Goal: find among 13 films with (10-10) faces one with an ionisation energy of 6.846 eV within 0.090 eV. Candidates are calculated one after another using PBEsol in Quantum ESPRESSO 7.5.

The following table gives the band gap of each candidate. All values come from earlier calculations.

```
candidate           crystal structure                    film  band gap (eV)
BaCl2(10-10)                    P-62m                  13.9 Å          4.620
Sc2AlGa3N6(10-10)                P31m                   9.9 Å          2.013
GeC(10-10)                   wurtzite         5.6 Å, H-capped          2.911
AlSb(10-10)                  wurtzite                  15.0 Å          0.928
BaNaP(10-10)                    P-62m                  20.4 Å          0.580
MgO(10-10)                   wurtzite                   5.7 Å          2.984
LaScO3(10-10)                P6_3/mmc                   6.5 Å          3.587
Ca2HN(10-10)                    P-3m1                   6.0 Å          1.962
Sn2PbSe2S(10-10)                P-3m1                   3.6 Å          0.159
Sc2AlN3(10-10)                  P-3m1                  10.7 Å          0.949
Al6SbAs3P2(10-10)                P31m                  18.1 Å          1.377
Sc4Al2Ga3N9(10-10)                  –  8 Å, Al at the surface          0.648
ZnO(10-10)                   wurtzite                   8.4 Å          1.019
```

Known trend for films with (10-10) faces: band gap and ionisation energy mostly rise together. The choice of candidates follows this. First: LaScO3(10-10). Result: 5.646 eV. The result is below the target. BaCl2(10-10) has a larger band gap (4.620 eV) and is tried next. It gives 6.860 eV. The target was 6.846 eV. This crystal meets it. No further candidates are needed.